Screening crystals of space group P-6m2 that contain silver for a specified transverse speed of sound

The transverse speed of sound of 11 crystals of space group P-6m2 that contain silver is calculated one candidate at a time, with PET-OMat-S in UPET, until one reaches 1.3 km/s within 0.1 km/s.

Earlier calculations provide the mean nearest-neighbour distance listed below for each candidate.

| candidate | mean nearest-neighbour distance (Å) |
|---|---|
| LiLaAg | 2.9688 |
| In3Ni6Cu2Ag | 2.5428 |
| Al2NiAg | 2.5519 |
| CdNi2Ag2Ge | 2.6057 |
| Co6AgIr | 2.5077 |
| TiAl2Ag | 2.7994 |
| In3Ni6CuAg2 | 2.5603 |
| Al2AgSn2Sb | 2.9216 |
| TiGa2Ag | 2.7780 |
| Co6NiAg | 2.4830 |
| GaAg6Sn | 2.9459 |

Earlier results for crystals of space group P-6m2 that contain silver show that a larger mean nearest-neighbour distance mostly goes with a lower transverse speed of sound. This guides the choice of candidates. The first candidate is TiGa2Ag, with a transverse speed of sound of 2.7 km/s. Too high. Next is a crystal with a larger mean nearest-neighbour distance: LiLaAg, at 2.9688 Å. It gives 1.3 km/s. This is within the tolerance, and the search stops at this crystal after two runs.